### Setting the density of W2TeSe2S (P3m1) by adjusting the biaxial strain in the (0001) plane

At what biaxial strain in the (0001) plane does W2TeSe2S (P3m1) reach a density of 8.909 g/cm³, to within 0.020 g/cm³? Calculations with rev-vdW-DF2 in VASP answer this. The set of possible runs is fixed: -0.8, 0, +0.8 and +1.6 %.

A first calculation at +1.6 % yields 8.802 g/cm³. The current value is too low. It is known that stretching a crystal usually lowers its density, so +0.8 % is the sensible next step. The run at +0.8 % gives 8.911 g/cm³. That is close enough to the target of 8.909 g/cm³, and the search stops after two runs.